There are 12 crystals that contain antimony to choose from, and the target is a density of 7.64 g/cm³, within 0.10 g/cm³. Each candidate gets its own PBEsol+D3(BJ) calculation in VASP 6.6.1.

Each candidate comes with a known mean atomic mass, shown in the following table.

| candidate | mean atomic mass (u) |
|---|---|
| Ga4SbAs3 (P-43m) | 78.2 |
| InSb (wurtzite) | 118.3 |
| Ga2In2SbAs3 (Pm) | 89.5 |
| BiSbTe2Se (C2/m) | 133.0 |
| Sr3SbAs (Pm-3m) | 91.9 |
| GaInSbAs (Pmm2) | 95.3 |
| BiSbTe3 (C2/m) | 142.7 |
| Al3B3SbP2N3 (P31m) | 28.3 |
| In4SbAs3 (P-43m) | 100.7 |
| Al4SbAs3 (P-43m) | 56.8 |
| GaAlSb2 (P-4m2) | 85.1 |
| GaInSbP (Pmm2) | 84.3 |

Guided by earlier results for crystals that contain antimony, the search relies on the finding that those with a higher mean atomic mass mostly show a higher density.

1. First up is GaInSbAs, with a result of 5.76 g/cm³.
2. To bring the value up, a crystal with a higher mean atomic mass is chosen: BiSbTe3, at 142.7 u. It gives 7.67 g/cm³.

This crystal fits, and the search ends here.